# Matching a set density of states near the Fermi level within crystals that contain tellurium

We look among 11 crystals that contain tellurium for one whose density of states near the Fermi level is 0.374 states/eV per atom, to within 0.030 states/eV per atom. Each candidate is calculated separately with WC in GPAW 26.7.0. Before these calculations, the structures had been relaxed with PBE. The mean atomic mass is known for all candidates. Here it is:

| candidate | structure | mean atomic mass (u) |
|---|---|---|
| Ga2TeS2 | I4/mmm | 66.2 |
| NbTeO | Cmmm | 78.8 |
| Fe2TeSe | P-6m2 | 79.6 |
| ZrWTe8 | P422 | 129.6 |
| CuSbTe2 | R3m | 110.1 |
| CrTe | NiAs type | 89.8 |
| ZnPb3Te2S2 | P4/mmm | 125.8 |
| ZrTe | Pnma | 109.4 |
| HgPb3Te2S2 | P4/mmm | 142.7 |
| Ga2TeS | R-3m | 74.8 |
| CuGe3Te4 | Cmmm | 99.0 |

In earlier results for crystals that contain tellurium, mean atomic mass and density of states near the Fermi level mostly move in opposite directions: a higher mean atomic mass, a lower density of states near the Fermi level. That tells us where to look.

1. NbTeO first. Its density of states near the Fermi level is 0.721 states/eV per atom.
2. Too high. So next a crystal with a higher mean atomic mass: ZrTe, whose mean atomic mass is 109.4 u. It gives 0.435 states/eV per atom.
3. A linear estimate puts the required mean atomic mass at about 115.9 u. Among the remaining crystals CuSbTe2, at 110.1 u, is nearest. Its result is 0.380 states/eV per atom.

That settles it. This crystal is the one looked for.